Among 11 crystals of space group P3m1 that contain oxygen, we look for one with an elastic constant C11 of 209 GPa, to within 6 GPa. Candidates are calculated one after another with SevenNet-l3i5 in SevenNet.

The formation energy of every candidate is already known from earlier calculations. The table lists these values.

```
candidate,formation energy (eV/atom)
MgBe3O4,-2.573
MgZnO2,-2.037
Zr2HfPb3O9,-2.481
Mg4SiGeO8,-2.517
Cd4SiGeO8,-1.539
Tl2CO,0.543
MgZn2SnO4,-1.573
Mg4SiSnO8,-2.404
YAlO3,-2.984
MgZn2CdO4,-1.594
Ce2LuScO6,-3.353
```

For crystals of space group P3m1 that contain oxygen, earlier results link formation energy and elastic constant C11: where the formation energy is higher, the elastic constant C11 is mostly lower. This trend guides the choice.

We start with YAlO3 and obtain 248 GPa. The result is too high. With a higher formation energy of -2.404 eV/atom, Mg4SiSnO8 is next and gives 133 GPa. Linear estimate for the formation energy: about -2.787 eV/atom. The nearest remaining candidate, MgBe3O4 at -2.573 eV/atom, gives 288 GPa. This is too high, so the next candidate has a higher formation energy: Zr2HfPb3O9, at -2.481 eV/atom. It gives 211 GPa. This is the crystal sought. It was found after four runs.